**Finding the share of W replaced by Nb that gives Ta3W5 (Pmmm) the wanted formation energy**

Here we search for the share of W replaced by Nb at which the formation energy of Ta3W5 (Pmmm) equals -0.009 eV/atom to within 0.002 eV/atom, using r2SCAN in VASP. Calculations are only available at the following settings: 0, 20, 60, 80 and 100 %.

To begin with, we calculate at 0 % and get -0.079 eV/atom. A first run at the outermost setting gave a value that was too low. The only way to go from there is toward the other end, so we tried 20 % next and got -0.072 eV/atom. The last step went the right way but not far enough, so we go further, to 60 %. That gives -0.014 eV/atom. That moved in the right direction, though not far enough. The next run is at 80 %, further on, and gives -0.002 eV/atom. No available setting meets the target. The neighbouring settings 60 % and 80 % bracket -0.009 eV/atom, yet both miss the tolerance. Of the two, 60 % comes closest at -0.014 eV/atom, and linear interpolation puts the target at about 68 %.